Which share of Sn replaced by Ge gives MgSn3O4 (P2_1/m) a lattice parameter a of 4.189 Å, to within 0.010 Å? We find out by calculating with PBEsol in VASP. The runs are limited to 0, 16.7, 50, 83.3 and 100 %, and nothing in between.

We start at 0 % and get 4.398 Å. Starting at an end of the range, we get a value that is too high. That leaves one direction to search in. 50 % comes next and gives 4.333 Å. Good direction, too short a step. We go further, to 83.3 %, and get 4.250 Å. We move in the right direction, just not far enough. Next comes 100 %, and it gives 4.191 Å. We now hit 4.189 Å within the tolerance, which finishes the search after four runs.